Using PBEsol in VASP, we searched for the share of Mg replaced by Sc at which the density of MgB2 (P6/mmm) came to 2.69 g/cm³, within 0.05 g/cm³. For this question, the available settings were 0, 25, 50, 75 and 100 %, and each run used one of these values.

At 50 %, the first calculation gave 3.23 g/cm³.

The value was above the target. Since one run could not show the direction, a second run was made at 25 %, which gave 2.96 g/cm³.

Moving in the same direction, the next run was made at 0 %, further on than before. It gave 2.69 g/cm³.

As this was close enough to 2.69 g/cm³, the search was finished.